This section looks for a crystal among 17 crystals of three elements whose minimum direct gap is 1.85 eV, within 0.10 eV. Candidates are calculated one after another with LDA+U in SIESTA. Before these calculations, the crystal structures had been relaxed with PBE. Already available for all candidates is the mean atomic mass, given in this table.

```
candidate	structure	mean atomic mass (u)
ZrTi3O8	P1	30
Si2CO6	C2	18
SiGeO4	F-43m	27
HfTiO4	I-4m2	48
PbTiO3	P4/mbm	61
InCuO2	R-3m	53
Hf3TiO8	C222	59
TiSi2O6	C2	22
TiSiO4	F-43m	23
PbTiO3	I4/mcm	61
HfTiO4	P2_1/m	48
ZrSn3O8	P2	48
PbTiO3	cubic perovskite	61
BiAsO4	Cmcm	58
TiZnO3	Pna2_1	32
MgZn7O8	P3m1	38
NbAsO4	Cmcm	39
```

Within crystals of three elements, earlier results point to a smaller minimum direct gap for those with a higher mean atomic mass, in most cases. This serves as a guide in the search.

For HfTiO4 (I-4m2), the first candidate, the result is 2.81 eV.

With the result too high, Hf3TiO8 follows, having a higher mean atomic mass of 59 u. It gives 3.17 eV.

This does not fit the rule of thumb: the result for Hf3TiO8 is further from the target, showing that mean atomic mass alone does not settle it. The search continues. Since the value is above the target, a candidate with a higher mean atomic mass is chosen: PbTiO3 (I4/mcm), at 61 u. Its result is 1.94 eV.

The search ends here, since this crystal meets the target of 1.85 eV.